Which of 13 crystals of four elements has a transverse speed of sound of 3.4 km/s, within 0.1 km/s? This is answered by calculating the transverse speed of sound of one candidate at a time, with LDA in VASP. Earlier calculations give the volume per atom for every candidate, as shown in the following table.

```json
[
  {"candidate": "ScTaSi2O8 (I-4m2)", "volume per atom (Å³)": 10.17},
  {"candidate": "SrCaTi2O6 (Fm-3m)", "volume per atom (Å³)": 11.29},
  {"candidate": "Mg4TeSe2S (Amm2)", "volume per atom (Å³)": 26.12},
  {"candidate": "Mg2SiGeO6 (R3)", "volume per atom (Å³)": 9.05},
  {"candidate": "AlBSbN (R3m)", "volume per atom (Å³)": 14.18},
  {"candidate": "TaMnAlIr (F-43m)", "volume per atom (Å³)": 13.65},
  {"candidate": "Mg2CdHg2Se5 (I-4m2)", "volume per atom (Å³)": 26.87},
  {"candidate": "ZnIn2Se2S2 (Cmm2)", "volume per atom (Å³)": 24.12},
  {"candidate": "CdPbTeSe (R3m)", "volume per atom (Å³)": 26.86},
  {"candidate": "Li2ZrMoO6 (R-3)", "volume per atom (Å³)": 10.46},
  {"candidate": "BaSrHf2O6 (Fm-3m)", "volume per atom (Å³)": 13.70},
  {"candidate": "Al2Ga2InAs5 (Imm2)", "volume per atom (Å³)": 23.26},
  {"candidate": "YSc2AlN4 (P2/m)", "volume per atom (Å³)": 11.15}
]
```

Among crystals of four elements, earlier results suggest that the transverse speed of sound mostly falls as the volume per atom rises. The search uses this to choose the next candidate. For the first candidate, YSc2AlN4, the calculation gives 5.5 km/s. The last result is too high, so a crystal with a larger volume per atom is next: Al2Ga2InAs5, whose volume per atom is 23.26 Å³. It gives 2.8 km/s. The last result is too low, so a crystal with a smaller volume per atom is next: AlBSbN, whose volume per atom is 14.18 Å³. It gives 3.4 km/s. The search stops here, since this crystal is the one that was looked for.